# Which of the crystals that contain indium reaches a target shear modulus

To identify which of 12 crystals that contain indium has a shear modulus of 85.43 GPa within 3.00 GPa, we calculate the candidates one at a time with r2SCAN in the unnamed plane-wave code.

For each candidate, the volume per atom is known from earlier calculations and appears in the table below.

```
candidate     structure  volume per atom (Å³)
AlIn2AsP2          P3m1                  24.8
BaInBO3F2         P-62c                  13.3
Y4In3Cu           Im-3m                  25.4
Sc3InC            Pm-3m                  18.7
AlIn3P3N           P3m1                  21.7
Sc2InCu3O6         C2/m                  13.1
ZnAlInO4           Imma                  11.1
AlGa4InAs3P3         P1                  22.4
Ga3InAs4           P3m1                  24.2
GaIn3P4              Pm                  24.3
InBi               Pmmn                  29.9
ZnIn2          fluorite                  23.3
```

For crystals that contain indium, earlier results link a larger volume per atom to a lower shear modulus in most cases, which directs the search.

A first calculation for AlIn2AsP2 gives 36.75 GPa. Being below the target, this points to a crystal with a smaller volume per atom, and Sc2InCu3O6, at 13.1 Å³, yields 43.62 GPa. This is too low, so we turn to a crystal with a smaller volume per atom: ZnAlInO4, with 11.1 Å³, gives 83.42 GPa. This crystal therefore matches the target of 85.43 GPa, and the search stops after three runs.